The aim is to determine at which share of Br replaced by Cl the density of Cd3Br4F2 (I4/mmm) reaches 3.48 g/cm³, within 0.04 g/cm³. This is addressed with calculations at the PET-MAD-S 1.6 level in UPET. Calculations are available only at 0, 25, 50, 75 and 100 %.

At 75 %, the starting point, the calculation gives 3.71 g/cm³. The value lies above the target, but with only one point the direction in which to proceed is undetermined. A run at 100 % gives 3.49 g/cm³. This is within the tolerance of the target, and the search ends here.